### Screening crystals that contain sulfur by effective hole mass

Calculations with LDA in SIESTA 5.4.2, made for one candidate at a time, are to find which of 13 crystals that contain sulfur has an effective hole mass of 0.25 mₑ, within 0.04 mₑ. The geometries come from an earlier relaxation with r2SCAN.

The band gap of every candidate is known from previous calculations and is collected in the following table.

```
candidate	band gap (eV)
Zn6Se5S (Cm)	1.39
Al4CdAs4S (R3m)	1.49
GaBiTeS2 (Imm2)	0.86
Zn4TeSe2S (P3m1)	0.37
Cd6Te3SeS2 (Cm)	0.33
Cd4TeSeS2 (P1)	0.40
MgCd4Te4S (Cm)	0.76
Zn2Cd2SeS3 (P3m1)	1.15
Cd6Te4SeS (Cm)	0.39
Mg5Hg3SeS7 (P3m1)	0.69
Mg6Se5S (Cm)	2.63
HfS2 (Pca2_1)	0.99
Cu2S (P4_32_12)	0.72
```

The choice of candidates rests on earlier results for crystals that contain sulfur: in these, a larger band gap usually comes with a larger effective hole mass.

For Cu2S, the first candidate, the calculated effective hole mass is 1.06 mₑ.

The result is too high. The next candidate therefore has a smaller band gap: Zn4TeSe2S, at 0.37 eV, which gives 0.25 mₑ.

The result agrees with 0.25 mₑ within the tolerance, which identifies this crystal as the one sought.